Search for the share of Te replaced by Se that brings the volume per atom of ZnBe2CdTe4 (Cm) to 23.48 Å³, within 0.30 Å³, using PBEsol calculations in the unnamed code. Only 0, 25, 50, 75 and 100 % can be run, and nothing else is available.

Starting at 100 % gives 20.62 Å³.
A value below the target at the end of the range leaves only one direction open. The run with 75 % comes next and gives 21.98 Å³.
The last two runs, joined by a straight line, meet the target at roughly 47 %. Using 50 %, the nearest available, gives 23.33 Å³.
This is close enough to 23.48 Å³, so the search ends here, after three runs.